The search looked for a lattice parameter a of 2.93 Å, within 0.05 Å, among 12 crystals of the NiAs type. Each candidate was calculated in turn in GPAW at the revPBE level.

The following table gives the known mean atomic mass of each candidate.

| candidate | mean atomic mass (u) |
|---|---|
| CoSe | 69.0 |
| ZrSe | 85.1 |
| ZrS | 61.6 |
| YTe | 108.3 |
| TiSe | 63.4 |
| WC | 97.9 |
| ZrTe | 109.4 |
| PtSn | 156.9 |
| HfN | 96.2 |
| IrSn | 155.5 |
| SiC | 20.0 |
| HfC | 95.3 |

The search was guided by a trend seen earlier for crystals of the NiAs type: where the mean atomic mass was higher, the lattice parameter a was mostly larger as well.

The search began with HfN, which gave 3.17 Å.

Too high. The search moved to a lower mean atomic mass and chose CoSe, at 69.0 u, which gave 3.63 Å.

For CoSe, the result departed from the target in spite of its mean atomic mass, so the rule of thumb did not fully hold. A candidate with a lower mean atomic mass was needed because the result was too high. SiC, with 20.0 u, gave 2.89 Å.

The crystal therefore met the requirement, and the search stopped here.